We look for the biaxial strain in the (001) plane that brings the volume per atom of HfGa5Co (P4/mmm) to 15.93 Å³, to within 0.01 Å³, with MACE-MPA-0 calculations run in MACE. The available settings are -0.5, 0, +0.5 and +1 %, and no others.

The first run, at 0 %, gives 16.02 Å³. So far the result is too high, and stretching a crystal usually gives it more volume. The search therefore moves to -0.5 % and obtains 15.92 Å³.

The result is close enough to 15.93 Å³, and the search ends here. Between the runs, interpolation gives about -0.450 % for a value of exactly 15.93 Å³.